### Selecting one of the crystals of space group P-43m by its Young's modulus

Which of 12 crystals of space group P-43m reaches a Young's modulus of 115.4 GPa, within 6.0 GPa? To answer this, I computed the Young's modulus of one candidate at a time with PET-OMat-S in UPET 0.3.1. Earlier calculations provide the mean nearest-neighbour distance for each of the candidates. These values are collected in the table below.

| candidate | mean nearest-neighbour distance (Å) |
|---|---|
| Si4GeC3 | 2.00 |
| GaIn3N4 | 2.07 |
| HfSn3C4 | 2.19 |
| Ti4Pd3PtGe4 | 2.58 |
| Ge3As4 | 2.51 |
| Na3CaYTe4 | 3.03 |
| Li4Ga4Si3Ge | 2.55 |
| Na3CaYS4 | 2.71 |
| Na3CaYSe4 | 2.83 |
| Ga4Sb3P | 2.54 |
| Al3InP4 | 2.41 |
| RbK3Na4Se4 | 3.19 |

Earlier results for crystals of space group P-43m show that those with a larger mean nearest-neighbour distance mostly have a lower Young's modulus. I used this trend to guide the choice of candidates.

I began with Na3CaYTe4 and found a Young's modulus of 17.1 GPa.

That is too low. Moving to a smaller mean nearest-neighbour distance, I calculated Ti4Pd3PtGe4, whose mean nearest-neighbour distance is 2.58 Å, and found 146.8 GPa.

A straight line through the last two results puts the target at a mean nearest-neighbour distance of about 2.69 Å. Of the remaining candidates, Na3CaYS4 comes closest, at 2.71 Å, and it gave 37.9 GPa.

After three runs, the search ends without a match. The results so far, together with the rule that guided the search, place the wanted crystal at a mean nearest-neighbour distance between 2.58 Å and 2.71 Å, yet none of the untried candidates falls in that interval. The closest value I obtained was 146.8 GPa, for Ti4Pd3PtGe4.